## Selecting one of the crystals that contain lithium by its band gap

Among 12 crystals that contain lithium, we seek one whose band gap is 2.95 eV, to within 0.20 eV. Each candidate is calculated in turn with AM05, using ABINIT 10.8.3. All structures entered the calculations in the form obtained from an earlier relaxation with PBEsol. The table below gives the mean atomic mass of every candidate, which is known beforehand.

| candidate | mean atomic mass (u) |
|---|---|
| LiAlO2 (R-3m) | 16.5 |
| Li2NbAgO4 (P-6m2) | 34.8 |
| Li2PdSb (F-43m) | 60.5 |
| LiNbO3 (C2/m) | 29.6 |
| KLiTa2O6 (R3) | 50.4 |
| Li2S (antifluorite) | 15.3 |
| LiInO (P4/mmm) | 45.9 |
| Li2InPd (F-43m) | 58.8 |
| Li6AsClO5 (F-43m) | 17.8 |
| Li2AlPd (F-43m) | 36.8 |
| LiBeAs (P4/nmm) | 30.3 |
| LiTaO3 (R3c) | 47.2 |

Since earlier results for crystals that contain lithium show that a higher mean atomic mass mostly accompanies a smaller band gap, we let the mean atomic mass guide the choice.

1. For LiTaO3, the first candidate, the band gap is found to be 3.76 eV.
2. Too high a value calls for a higher mean atomic mass. The next candidate is KLiTa2O6, at 50.4 u, and it yields 2.88 eV.

This crystal is therefore the one sought, and the search ends here.